## Finding the right biaxial strain in the (001) plane for a chosen minimum direct gap in AlGa2In3P6 (Cm)

For AlGa2In3P6 (Cm), the aim is a minimum direct gap of 1.80 eV, within 0.01 eV. The question is what biaxial strain in the (001) plane gets there, and HSE06@PBE calculations in GPAW 26.7.0 answer it. These values rest on structures that had already been relaxed with a different method, LDA. Not every setting is open to calculation. Runs can be carried out at 0, +0.75, +1.5 and +2.25 % only.

A first calculation is made at +2.25 %. It returns 1.70 eV. With the first run at a limit of the range and its value too low, the remaining candidates all lie on one side. Trying +0.75 % next gives 1.91 eV. Going by a straight line through the last two runs, the target should be near +1.54 %. The nearest setting, +1.5 %, produces 1.80 eV. This lands close enough to the target of 1.80 eV, and the search stops there.